There are 11 crystals that contain arsenic to choose from, and the target is a density of 4.51 g/cm³, within 0.10 g/cm³. Each candidate gets its own PBEsol calculation in the unnamed plane-wave code.

The mean atomic mass of every candidate is already known and is listed below.

```json
[
  {"candidate": "NaAsSe2", "structure": "R-3m", "mean atomic mass (u)": 64.0},
  {"candidate": "In2AsP", "structure": "Pmn2_1", "mean atomic mass (u)": 83.9},
  {"candidate": "AlInAs2", "structure": "R3m", "mean atomic mass (u)": 72.9},
  {"candidate": "Al3InAsP3", "structure": "Pmm2", "mean atomic mass (u)": 45.5},
  {"candidate": "AlB3As3N", "structure": "P3m1", "mean atomic mass (u)": 37.3},
  {"candidate": "Cd2SiGeAs2P2", "structure": "C2", "mean atomic mass (u)": 67.2},
  {"candidate": "MnCrAs2", "structure": "Pnnm", "mean atomic mass (u)": 64.2},
  {"candidate": "SrAgAs", "structure": "P6_3/mmc", "mean atomic mass (u)": 90.1},
  {"candidate": "V4Fe4Bi3As", "structure": "P-43m", "mean atomic mass (u)": 94.1},
  {"candidate": "Zn2Si2As3P", "structure": "C2", "mean atomic mass (u)": 55.3},
  {"candidate": "Mn2As2O7", "structure": "C2/m", "mean atomic mass (u)": 33.8}
]
```

Previous results offer a hint for crystals that contain arsenic: where the mean atomic mass is higher, the density is mostly higher too.

1. The first candidate is SrAgAs, and its density comes out as 6.22 g/cm³.
2. Too high, then. Next is AlInAs2, whose mean atomic mass of 72.9 u is lower, and it yields 4.77 g/cm³.
3. The last two points suggest, along a straight line, a mean atomic mass near 69.8 u. Among those left, Cd2SiGeAs2P2 is closest at 67.2 u, and its result is 4.88 g/cm³.
4. The rule of thumb fails for Cd2SiGeAs2P2, whose result moves away from the target. Something besides mean atomic mass matters, so more candidates follow. Since the value is above the target, MnCrAs2 follows, its mean atomic mass of 64.2 u being lower. It returns 7.09 g/cm³.
5. That result for MnCrAs2 does not fit the rule of thumb, showing that more than mean atomic mass is at play. More candidates remain to be tried. Since the value is above the target, Mn2As2O7 follows, its mean atomic mass of 33.8 u being lower. It returns 4.49 g/cm³.

This is the crystal the search was looking for, found after five runs.